Finding the biaxial strain in the (100) plane that gives WSi2 (I4/mmm) a set mean nearest-neighbour distance

At which biaxial strain in the (100) plane does the mean nearest-neighbour distance of WSi2 (I4/mmm) come to 2.5624 Å, within 0.0030 Å? We find out with PBE in GPAW. We restrict the search to the settings we can compute, which are -2.25, -1.5, -0.75 and 0 %.

The first run, at 0 %, gives 2.6160 Å. Physics points the way here: stretching a crystal usually moves its atoms apart. With the value too high, we pick -0.75 %. The result is 2.5989 Å. We draw a straight line through the last two results. It hits the target near -2.35 %. We run at -2.25 %, the closest setting, and get 2.5612 Å. This is close enough. We end the search here.